An effective electron mass of 0.613 mₑ, within 0.030 mₑ, is sought among 8 crystals that contain oxygen. Candidates are calculated one after another with optB88-vdW in CP2K. The band gap of every candidate is known from earlier calculations. It is listed in the following table.

```
candidate,band gap (eV)
GeSnO4 (I4_1/a),0.83
ZrHf3O8 (Amm2),4.39
Ti3GeO8 (P2/m),1.54
Ba2SnO4 (I4/mmm),2.27
TeO2 (P4_12_12),2.66
Ge3SnO8 (P2),1.11
Si2SnO6 (C222),3.28
ZnHgSn2O6 (R3),0.54
```

Earlier results for crystals that contain oxygen suggest a rule. A larger band gap mostly comes with a larger effective electron mass. Candidates were chosen with this in mind.

Ge3SnO8 is calculated first. Its effective electron mass comes out as 0.168 mₑ.

This falls short of the target. Si2SnO6 is chosen next, since its band gap of 3.28 eV is larger. The result is 0.623 mₑ.

This crystal is therefore the one sought.